### Adjustment of the strain normal to the plane of AgSbTeSe (P3m1) by variation of biaxial strain in the (0001) plane

This section determines the biaxial strain in the (0001) plane required for AgSbTeSe (P3m1) to reach a strain normal to the plane of 2.131 % within 0.200 %. All runs were performed in VASP at the PBE level. The runs are restricted to the settings -2, -1, +1 and +2 %.

Starting at +2 % gave -2.012 %. As the result is too low and a crystal that is stretched in a plane usually gets thinner across it, the search was moved accordingly. With -1 %, 1.028 % was obtained. A linear estimate from the last two results places the target near -2.1 %. The closest available setting is -2 %, which gave 2.070 %. This lies within the tolerance, and the search was completed.